Searching crystals of space group P6/mmm that contain platinum for a given density

This search looks for a crystal with a density of 12.05 g/cm³, within 0.30 g/cm³, among 9 crystals of space group P6/mmm that contain platinum. The density is calculated with PBE in GPAW, one candidate at a time.

The following table lists the mean atomic mass of the candidates, which is already known.

```
candidate  mean atomic mass (u)
BaPt5                     185.5
CaPt5                     169.2
CaAl9Pt2                   56.1
SrCaPt10                  173.2
PtGe2                     113.4
LaPt5                     185.7
NaAlPt3                   127.0
Li2Pt                      69.7
BaSrPt10                  181.3
```

In earlier results for crystals of space group P6/mmm that contain platinum, the mean atomic mass and the density mostly rise together. Candidates with a higher mean atomic mass are therefore expected to have a higher density. This guides the choice.

1. The search begins with Li2Pt, which gives a density of 8.41 g/cm³.
2. The value falls short of the target. A crystal with a higher mean atomic mass is chosen next: PtGe2, at 113.4 u. It gives 10.82 g/cm³.
3. The last two results define a straight line in mean atomic mass. This line meets the target near 135.7 u. NaAlPt3 is nearest to that, at 127.0 u, and gives 12.00 g/cm³.

Its result matches the target of 12.05 g/cm³ within the tolerance. This crystal is the one sought.